We want to find the share of Hf replaced by W at which the formation energy of HfO2 (P2_1/c) reaches −3.76 eV/atom, within 0.10 eV/atom. To answer this, we run calculations with PBEsol in SIESTA. The calculations are possible at 0, 25, 50, 75 and 100 % and at no other setting.

The search starts at 75 %, where the result is −2.21 eV/atom. Because the result is too high and one run gives no direction, we add a run at 100 %, which yields −1.80 eV/atom. The direction of the last step is wrong, so we go to the other side, to 50 %, where the result is −2.70 eV/atom. The direction is right but the step is too small. At 25 %, further along, the result is −3.17 eV/atom. Since the last step brings us closer without reaching the target, we go on to 0 %, which gives −3.72 eV/atom. The result falls within the tolerance, so no further run is needed.